The question was at which share of Ac replaced by Cs the lattice parameter a of Ac (fcc) reaches 5.750 Å, within 0.004 Å. I answered it with PET-OMat-S calculations in UPET. The setup allows runs at 0, 3.7, 6.25 and 12.5 %, but not at any other setting.

At 0 %, the first result was 5.665 Å. After the first result came back too low at an end of the range, the search could only go one way. 3.7 % was next in line and returned 5.703 Å. Going by a straight line through the last two points, about 8.3 % should hit the target. The nearest setting, 6.25 %, gave 5.729 Å. Right direction, not far enough. Going on to 12.5 % gave 5.748 Å. That was close enough, so the search ended after four runs.